Calculations with PBEsol, performed in VASP 6.6.1, are used to find the strain along [111] under uniaxial stress at which BeS (zinc blende) has an isotopically pure lattice thermal conductivity at 300 K of 187.63 W/(m K), allowing a deviation of 3.00 W/(m K). Calculations are available only at the settings 0, +0.8, +1.6 and +2.4 %.

The first run, at +1.6 %, gives 180.10 W/(m K). A second point is needed, as the value is too low but one run cannot show which way to go. At +0.8 %, the result is 193.95 W/(m K). Although the target of 187.63 W/(m K) lies between the results for +0.8 % and +1.6 %, which are adjacent settings, neither result is within the tolerance. Of the two, +0.8 % comes closest, giving 193.95 W/(m K). Interpolating linearly between them, the target would be reached at about +1.17 %.